This entry searches 16 crystals of space group I-4m2 for a formation energy of −3.5719 eV/atom. A deviation of 0.2000 eV/atom is accepted. Each candidate is calculated in turn with SCAN in VASP 6.6.1.

Earlier calculations provide the mean nearest-neighbour distance for all candidates. The table gives them.

```json
[
  {"candidate": "Si3Ge5Sn2", "mean nearest-neighbour distance (Å)": 2.4669},
  {"candidate": "KAlF4", "mean nearest-neighbour distance (Å)": 1.8620},
  {"candidate": "KGaF4", "mean nearest-neighbour distance (Å)": 1.9430},
  {"candidate": "ZrHfSi2O8", "mean nearest-neighbour distance (Å)": 1.7036},
  {"candidate": "Cd3SeS2", "mean nearest-neighbour distance (Å)": 2.5617},
  {"candidate": "Si5Sn", "mean nearest-neighbour distance (Å)": 2.4032},
  {"candidate": "In3Sb2As", "mean nearest-neighbour distance (Å)": 2.7442},
  {"candidate": "ZrHfGe2O8", "mean nearest-neighbour distance (Å)": 1.8175},
  {"candidate": "Si5C", "mean nearest-neighbour distance (Å)": 2.1642},
  {"candidate": "ZrHfSiGeO8", "mean nearest-neighbour distance (Å)": 1.7612},
  {"candidate": "In5As2N3", "mean nearest-neighbour distance (Å)": 2.2932},
  {"candidate": "Ge5SnPb4", "mean nearest-neighbour distance (Å)": 2.7199},
  {"candidate": "Mo3Ge5Sn2", "mean nearest-neighbour distance (Å)": 2.5107},
  {"candidate": "Hg3SeS2", "mean nearest-neighbour distance (Å)": 2.5798},
  {"candidate": "Al3Sb2As", "mean nearest-neighbour distance (Å)": 2.5806},
  {"candidate": "In5As2P3", "mean nearest-neighbour distance (Å)": 2.5735}
]
```

The choice of candidate follows a rule for crystals of space group I-4m2. In earlier results, a larger mean nearest-neighbour distance mostly came with a higher formation energy. The calculation for Al3Sb2As comes first. Its formation energy is −0.3067 eV/atom. This is above the target. The next candidate should have a smaller mean nearest-neighbour distance. The choice is ZrHfGe2O8 (1.8175 Å), which gives −2.8385 eV/atom. The value is too high. The search moves to a smaller mean nearest-neighbour distance. For ZrHfSi2O8, with 1.7036 Å, the result is −3.5254 eV/atom. With −3.5254 eV/atom, ZrHfSi2O8 lies within the tolerance. The search is complete after three runs.